# Determination of the biaxial strain in the (001) plane at which Al2Ga2SbN3 (Pm) attains a target density

The biaxial strain in the (001) plane at which the density of Al2Ga2SbN3 (Pm) reaches 5.101 g/cm³, within 0.007 g/cm³, was sought by calculations at the PET-MAD-S 1.6 level with UPET. Runs are available at -2.25, -1.5, -0.75 and 0 % only.

The starting point was 0 %, for which 5.051 g/cm³ was found.

A value that is too low has been obtained up to this point. Since stretching a crystal usually lowers its density, the setting -1.5 % is selected next, and the result is 5.149 g/cm³.

Drawing a straight line through the last two points yields about -0.77 % for the target. The next run was therefore performed at -0.75 %, giving 5.103 g/cm³.

The tolerance is met, and the search is concluded with three runs in total.